This search targets a band gap of 0.372 eV (within 0.002 eV) for SiGe (R-3m) by varying the biaxial strain in the (0001) plane. All runs use PBEsol in VASP. Calculations were feasible at -1, -0.5, 0, +0.5 and +1 % and at no other setting.

A first calculation at +0.5 % results in 0.369 eV. This is too low, and a single run does not show which direction to take, so I run a second calculation at +1 %. It gives 0.373 eV. The result agrees with 0.372 eV within the tolerance, which concluded the search. In total I made two runs.